Finding the biaxial strain in the (001) plane at which TaNbAl2N4O2 (P1) reaches a target band gap

The band gap of TaNbAl2N4O2 (P1) depends on the biaxial strain in the (001) plane. Using PBE in Quantum ESPRESSO, we search for the setting that brings it to 2.916 eV, within 0.007 eV. Each run must use one of the following settings: -2, -1, 0, +1 and +2 %.

Starting at +2 %, the value comes out as 2.772 eV. An extreme setting was tried first. Its result falls short of the target, which leaves settings on one side only. Next: +1 %, with 2.818 eV. A straight line through the last two runs reaches the target at about -1.1 %. The nearest available setting is -1 %, which gives 2.892 eV. From the last two runs, a linear estimate gives about -1.6 %. The next run is made at -2 %, the setting closest to it, with the result 2.916 eV. With this value the target of 2.916 eV is met within the tolerance, and the search is finished.